**Looking for a target density among crystals with the fluorite structure**

This search goes through 14 crystals with the fluorite structure to find one with a density of 7.5 g/cm³, within 0.3 g/cm³. The density is calculated for one candidate at a time, using PBE in VASP. The mean atomic mass is already known for every candidate, as listed below.

```
candidate  mean atomic mass (u)
PtSn2                     144.2
MnAg2                      90.2
CdH2                       38.1
AlPt2                     139.0
ScSi2                      33.7
TlAs2                     118.1
IrSe2                     116.7
TlSi2                      86.9
PtBr2                     118.3
CsIn2                     120.8
SnS2                       60.9
PtSe2                     117.7
CaRe2                     137.5
BaTa2                     166.4
```

For crystals with the fluorite structure, earlier results suggest that the mean atomic mass and the density tend to rise together: a higher mean atomic mass mostly means a higher density. That guides which candidate to try.

Our first calculation is for TlSi2. The result is 5.8 g/cm³. Since that falls short, we go for a higher mean atomic mass. IrSe2, with a mean atomic mass of 116.7 u, gives 10.0 g/cm³. A straight line through the last two results puts the target at a mean atomic mass of about 99.0 u. Of the candidates left, MnAg2 comes nearest (90.2 u), and it gives 7.4 g/cm³. This crystal meets the target of 7.5 g/cm³ within the tolerance, and the search ends.